The task is to find the share of Co replaced by Ni at which FeCo (C2/m) has a lattice parameter c of 8.0632 Å. A result within 0.0007 Å counts. We use PBE in the unnamed plane-wave code. The available settings are 0, 8.33, 12.5 and 25 %. No values in between can be computed here.

We start at 25 %. The result is 8.0378 Å.

The first run sat at the edge of the available settings. Its result was too low, so every remaining candidate lies on one side. We try 8.33 % and get 8.0652 Å.

Now the target is bracketed. It falls between the values at 8.33 % and 25 %. We run at 12.5 %, in between. The result is 8.0634 Å.

That meets the tolerance. No further runs are needed.